The search concerns AgGaS2 (I-42d): which thickness of a film with (110) faces gives a minimum direct gap of 1.60 eV, within 0.04 eV? It is carried out with PBE in the unnamed plane-wave code. Runs are restricted to the settings 4.1, 6.1, 8.2 and 10.2 Å.

The search begins at 6.1 Å, which gives 1.99 eV.

Too high. Since one run does not show which way to go, 4.1 Å is tried next and gives 2.61 eV.

The step went the wrong way, so 10.2 Å, on the other side, is tried next. It gives 1.61 eV.

With 1.61 eV at 10.2 Å, the target of 1.60 eV is reached. Total: three runs.

A summary of every run is given below, in the order of execution.

| thickness (Å) | minimum direct gap (eV) |
|---|---|
| 6.1 | 1.99 |
| 4.1 | 2.61 |
| 10.2 | 1.61 |